Calculations with PET-OMat-S in UPET were run for GeSn3Se4S4 (single layer) to find the share of S replaced by Te giving a mean nearest-neighbour distance of 2.78 Å, within 0.01 Å. Only the settings 0, 25, 50, 75 and 100 % were accessible to the calculations.

We started at 50 %, which gave 2.65 Å.

This came out too low, but one run alone did not show the direction, so a second run followed at 75 %, giving 2.70 Å.

That moved toward the target without reaching it, and we continued to 100 %, which gave 2.78 Å.

That result was close enough to 2.78 Å, so the search stopped after three runs.